**Finding the right share of O replaced by N for a chosen lattice parameter a in YAlO3 (R32)**

The goal is a lattice parameter a of 5.3517 Å for YAlO3 (R32), give or take 0.0008 Å. The question is what share of O replaced by N gets there. We use r2SCAN calculations in the unnamed plane-wave code to find out. Runs were possible at a fixed set of settings only. These were 0, 2.38, 4.17 and 16.67 %.

We start at 0 %. The result is 5.3491 Å.

A value that is too low at an end of the range leaves just one direction to go. So the search moves to 2.38 %. This run gives 5.3533 Å.

So the search stops here. The results for 0 % and 2.38 %, which are neighbours, enclose 5.3517 Å. Still, neither is within the tolerance. The closer result belongs to 2.38 %: 5.3533 Å. A straight line between the two would meet the target at about 1.5 %.